## On the dependence of the density of Li2MnSiO4 (I-42m) on biaxial strain in the (100) plane

At which biaxial strain in the (100) plane does the density of Li2MnSiO4 (I-42m) reach 3.27 g/cm³, within 0.01 g/cm³? Calculations with PBEsol in VASP are used to answer this. Calculations are available at -1, -0.5, 0, +0.5 and +1 % and at no other settings.

A first calculation is made at 0 % and returns 3.23 g/cm³. So far the result is too low. It is known that stretching a crystal usually lowers its density, and this points the search toward −1 %. The value there is 3.27 g/cm³. This lies within the tolerance of the target, and the search ends after two runs.